This section finds the strain along [110] under uniaxial stress at which the volume per atom of Zr3SiO8 (P-43m) comes to 10.865 Å³, within 0.005 Å³, using calculations with rigid-ion Morse in LAMMPS. Calculations are available only at 0, +1.2, +2.4 and +3.6 %.

A first run at 0 % yields 10.804 Å³. So far the value is too low. It is known that stretching a crystal usually gives it more volume, and this points to +1.2 % as the next setting. The calculation there gives 10.829 Å³. A straight line through the last two runs reaches the target at about +2.9 %. The nearest available setting is +2.4 %, which gives 10.865 Å³. The result is within the tolerance, and with that the search is complete after three runs.

The runs are listed here in the order in which they were made.

| strain (%) | volume per atom (Å³) |
|---|---|
| 0 | 10.804 |
| 1.2 | 10.829 |
| 2.4 | 10.865 |